We determine, with PBE calculations in GPAW, the thickness of a film with (100) faces that brings the net spin moment per atom of NaMnP (P4/nmm) to 0.65 μB within 0.01 μB. Calculations are available only at 3.8, 5.6, 7.5 and 9.4 Å.

The search begins at 5.6 Å, with a result of 0.79 μB.

The result is too high. With only one point the direction is unknown, so the next run is at 9.4 Å, giving 0.65 μB.

With this result inside the tolerance, the search is complete after two runs.